Which of 14 crystals of three elements has a density of 7.79 g/cm³, within 0.20 g/cm³? To answer this, the density is calculated candidate by candidate at the WC level using SIESTA 5.4.2.

For each candidate, the mean atomic mass is available in advance and is shown below.

\begin{tabular}{lr}
\hline
candidate & mean atomic mass (u) \\
\hline
LuYN2 (P4/mmm) & 73.0 \\
Ge2Pb5C3 (P3m1) & 121.7 \\
LiIn4F5 (R-3m) & 56.1 \\
Ga3AlN4 (P-43m) & 36.5 \\
Al2SbP (P3m1) & 51.7 \\
Ti2CdPb (Pmmm) & 103.8 \\
HfV3N4 (Pm-3m) & 48.4 \\
HgSbSe2 (R-3m) & 120.1 \\
MoSi2C3 (P3m1) & 31.4 \\
YAlPt (P-62m) & 103.7 \\
Hf3VO8 (Cmmm) & 59.5 \\
Ga3SbAs2 (P3m1) & 80.1 \\
TiCuS2 (P-3m1) & 43.9 \\
Ti3AlN (Pm-3m) & 36.9 \\
\hline
\end{tabular}

In the case of crystals of three elements, earlier work shows that a higher mean atomic mass is largely associated with a higher density, and the search is steered accordingly. We begin with LiIn4F5, for which the density is 6.02 g/cm³. Since the result lies below the target, the next candidate should have a higher mean atomic mass. The choice is Ga3SbAs2 (80.1 u), giving 5.28 g/cm³. For Ga3SbAs2, the value departed from the target rather than approaching it, which shows that the mean atomic mass is not the sole factor. Further candidates are considered. Since the result lies below the target, the next candidate should have a higher mean atomic mass. The choice is HgSbSe2 (120.1 u), giving 7.89 g/cm³. This crystal therefore meets the criterion of 7.79 g/cm³, and the search concludes after three runs.